The aim here is to find the strain along [11-20] under uniaxial stress at which the volume per atom of Si2GeSnC2 (P3m1) reaches 15.57 Å³, within 0.01 Å³. This is done with calculations using SevenNet-0 in SevenNet. Only a fixed set of settings is available for the runs, namely -0.8, 0, +0.8 and +1.6 %.

A first run is made at +0.8 %, and it gives 15.62 Å³. The current result is too high. From physics it is known that stretching a crystal usually gives it more volume. Following this, the next run used -0.8 % and gave 15.53 Å³.

From the last two runs, a straight line would reach the target near -0.09 %. Since the nearest available setting is 0 %, the next run uses it and gives 15.57 Å³. The result is within the tolerance, so the search is complete after three runs.